For ZrGeO4 (I4_1/a), I searched for the biaxial strain in the (100) plane that gives an in-plane stress of -8.07 GPa within 0.70 GPa, using calculations with rigid-ion Morse in LAMMPS 22 Jul 2025. Runs were possible only at -1.6, -0.8, +0.8 and +1.6 %, so I had to choose from these values.

For a starting point I chose -0.8 %. This gave -3.77 GPa.

Because more stretching needs more tensile stress, and my value was too high, I tried -1.6 % next and obtained -7.87 GPa. That is close enough to the target of -8.07 GPa, and the search ended after two runs.